The target is an effective electron mass of 1.0 mₑ, with a tolerance of 0.1 mₑ, and the candidates are 10 crystals that contain germanium. Their effective electron mass is calculated one by one with PBE+U in SIESTA. Earlier calculations give the band gap for each candidate, as shown in the following table.

```
candidate,structure,band gap (eV)
ZrGeO4,I-4m2,2.5
GeSnO4,F-43m,1.1
TiGeO3,cubic perovskite,1.9
Si2GeSnO8,Immm,1.6
HfGeO4,Cmmm,1.2
ZrGeO4,Cmmm,1.0
SiGeO4,F-43m,3.6
ZrGe2S2O4,P1,2.0
TiGe2O6,C2,3.7
GeCO4,F-43m,2.5
```

Earlier results suggest a useful rule for crystals that contain germanium: where the band gap is larger, the effective electron mass is mostly larger as well. The search followed this rule in choosing candidates.

1. The search begins with SiGeO4, for which the calculation gives 0.5 mₑ.
2. This is too low, so a crystal with a larger band gap is tried next: TiGe2O6, whose band gap is 3.7 eV. It gives 1.1 mₑ.

Since this lies within the tolerance, the crystal in question is the one sought, and the search stops after two runs.